**Candidates among sheets that contain selenium with a prescribed electron affinity**

A crystal with an electron affinity of 5.4 eV, to within 0.1 eV, is to be found among 11 sheets that contain selenium. Each candidate is calculated in turn with LDA in GPAW 26.7.0 with local orbitals. The geometries were taken from an earlier relaxation with PBE+D3(BJ). The following table lists the candidates together with their band gap, taken from earlier calculations.

| candidate | form | band gap (eV) |
|---|---|---|
| Pt3Se4S2 | 2 layers | 0.33 |
| MoSe2 | single layer | 1.53 |
| HfSeS | 3 layers | 0.29 |
| GaSe | single layer | 1.88 |
| As2Se3 | 2 layers | 1.09 |
| InSe | 2 layers | 0.92 |
| BiSb3Te5Se | single layer | 0.69 |
| ZrHfSe3S | 2 layers | 0.24 |
| GaInSeS | 2 layers | 1.00 |
| HfSe2 | 2 layers | 0.26 |
| ZrHfSe4 | single layer | 0.23 |

The choice was guided by earlier results for sheets that contain selenium, in which the electron affinity is mostly smaller where the band gap is larger. The calculation for the first candidate, InSe, yields 4.8 eV. With the result too low, Pt3Se4S2 is taken next, as its band gap of 0.33 eV is smaller. It gives 4.9 eV. A crystal with a smaller band gap is required, as the last value is too low. ZrHfSe4, whose band gap is 0.23 eV, yields 5.4 eV. The target of 5.4 eV is matched within the tolerance by this crystal, and the search was closed after three runs.